## Search over pressure for a chosen c-axis product of resistivity and mean free path of PdTe2 (CdI2 type)

The c-axis product of resistivity and mean free path of PdTe2 (CdI2 type) depends on the pressure. The aim is a value of 12.65 ×10⁻¹⁶ Ω m², within 0.07 ×10⁻¹⁶ Ω m². The runs use PBEsol in GPAW. Calculations are available only at 0, 1, 2 and 3 GPa.

At 0 GPa, the first run gives 13.60 ×10⁻¹⁶ Ω m². The first run used an extreme setting. Its value was too high. Only settings on one side remain. The next run uses 1 GPa. It gives 12.88 ×10⁻¹⁶ Ω m².

Further in the same direction lies 3 GPa. The run there gives 12.34 ×10⁻¹⁶ Ω m². A straight line through the last two runs reaches the target at about 1.9 GPa. The nearest available setting is 2 GPa. It gives 12.52 ×10⁻¹⁶ Ω m². Settings 1 GPa and 2 GPa are neighbours. One result lies above 12.65 ×10⁻¹⁶ Ω m², the other below it. Both are outside the tolerance. The closer result belongs to 2 GPa and is 12.52 ×10⁻¹⁶ Ω m². A linear estimate places the target at about 1.6 GPa.